For InSe (P-6m2), the strain along [11-20] under uniaxial stress is sought at which the volume per atom equals 29.51 Å³ to within 0.01 Å³. The volume per atom is calculated with r2SCAN+rVV10 using the unnamed plane-wave code. It should be recorded that runs were possible at 0, +0.5, +1 and +1.5 % and at no other settings.

The series began at +1 %, with a result of 29.57 Å³. Given that stretching a crystal usually gives it more volume, a value that is too high indicates on which side the next setting should lie. Accordingly, +0.5 % was chosen and gave 29.51 Å³. The target is thus met within the tolerance, and the search concludes.